# Lattice parameter a of Pt2Se3S (single layer) as a function of share of Pt replaced by Sn

The aim is the share of Pt replaced by Sn giving Pt2Se3S (single layer) a lattice parameter a of 3.6791 Å, within 0.0070 Å, found by LDA calculations in SIESTA. Values exist only at 0, 25, 50, 75 and 100 %, with no intermediate settings.

The first run, at 0 %, gives 3.6223 Å. With the first run at the end of the range already too low, the remaining candidates lie on one side. Of these, 25 % comes next and gives 3.6573 Å. By a straight line through the two latest runs, the target lies at about 41 %, so 50 % is next, giving 3.6935 Å. No available setting reaches the target of 3.6791 Å. The neighbouring settings 25 % and 50 % give results on either side of it, but neither lies within the tolerance. The closest is 50 %, with 3.6935 Å, and a straight line between the two results reaches the target at about 40 %.